This search looks for the biaxial strain in the (10-10) plane at which the minimum direct gap of AlN (wurtzite) comes to 5.97 eV, within 0.01 eV, using TASK in GPAW 26.7.0. All calculations use structures relaxed beforehand with r2SCAN. The available runs cover -3.6, -2.4, -1.2 and 0 % and no other settings.

We start at 0 % and obtain 5.87 eV.

An extreme setting gives the first value, and that value is too low. The search therefore continues on the one remaining side with -1.2 %, which returns 5.97 eV. The result matches the target of 5.97 eV within the tolerance, and the search stops after two runs.